The aim is to find the biaxial strain in the (001) plane at which the volume per atom of Si3SnO8 (C2) equals 15.8 Å³ to within 0.1 Å³. Calculations were performed with rigid-ion Morse in LAMMPS. The computed settings are restricted to -1.5, 0, +1.5 and +3 %.

At 0 %, the first calculation yields 14.8 Å³. The value obtained so far is too low, and stretching a crystal usually gives it more volume. The search therefore moved to +3 %, where the result is 15.9 Å³. The result agrees with the target of 15.8 Å³ within the tolerance, so no further runs were made. Interpolation between the runs places exactly 15.8 Å³ at about +2.73 %.